This section finds the pressure giving ZrO2 (fluorite) a mean nearest-neighbour distance of 2.1557 Å, within 0.0020 Å, using PBEsol calculations in GPAW. Calculations are available only at 0, 4, 8, 12 and 16 GPa.

At 4 GPa, the first calculation yields 2.1772 Å. Value so far: too high. Physically, pressure usually brings the atoms closer together. The search therefore moves to 8 GPa, with the result 2.1669 Å. From the last two points, a straight line predicts the target at about 12.3 GPa. Running at 12 GPa, the nearest available value, gives 2.1571 Å. This value meets the target within the tolerance, and the search is finished after three runs.